Dependence of the mean nearest-neighbour distance of CeAlSn (I4_1md) on biaxial strain in the (001) plane

For CeAlSn (I4_1md), the biaxial strain in the (001) plane was sought at which the mean nearest-neighbour distance equalled 2.797 Å to within 0.002 Å. The mean nearest-neighbour distance was calculated with PBEsol using GPAW. Only the settings -2.4, -1.6, -0.8 and 0 % were accessible to the calculations.

The search began at −1.6 %, where the result was 2.803 Å.

The current value was too high, and because stretching a crystal usually moves its atoms apart, the search turned to the side this implied. At −2.4 % the result was 2.794 Å.

The search ended without a setting inside the tolerance. Results at the adjacent settings −2.4 % and −1.6 % bracketed the target of 2.797 Å, with −2.4 % the closer at 2.794 Å. Interpolating linearly, the target would have been reached at roughly −2.13 %.